Which of the films that contain arsenic has the wanted electron affinity

I want to find which of 10 films that contain arsenic has an electron affinity of 4.142 eV, within 0.030 eV. I calculate the electron affinity one candidate at a time with HSE06 in VASP. Before these calculations I relaxed the structures with r2SCAN.

The band gap of each candidate is known from earlier calculations:

```
candidate          crystal structure    film  band gap (eV)
Al4SbAsP2(11-20)                 R3m   6.1 Å            0.7
GaIn3Sb2As2(010)                  Cm   4.4 Å            1.9
GaInAs2(11-20)                  P3m1   8.3 Å            1.9
Al2CuAsSe2(100)                I-4m2   7.9 Å            0.8
Ga3In2As5(010)                    Cm   8.2 Å            1.7
Ga2InSbAs2(100)                 Imm2   8.4 Å            1.5
In2AsP(11-20)                    R3m  10.6 Å            1.5
In5Sb3As2(11-20)                 R3m   4.5 Å            1.8
GaIn2Sb2As(11-20)               P3m1   6.6 Å            0.8
KSn2AsBr2(11-20)               P-6m2   8.3 Å            1.0
```

Earlier results for films that contain arsenic show that those with a larger band gap mostly have a smaller electron affinity. I use this to guide the choice.

The first candidate is KSn2AsBr2(11-20), and its electron affinity comes out as 3.372 eV. To bring the value up I go to a smaller band gap: Al4SbAsP2(11-20) at 0.7 eV gives 4.828 eV. Too high, so I move to a larger band gap and pick Al2CuAsSe2(100) (0.8 eV). The result is 4.151 eV. That matches the target of 4.142 eV, so the search ends here after three runs.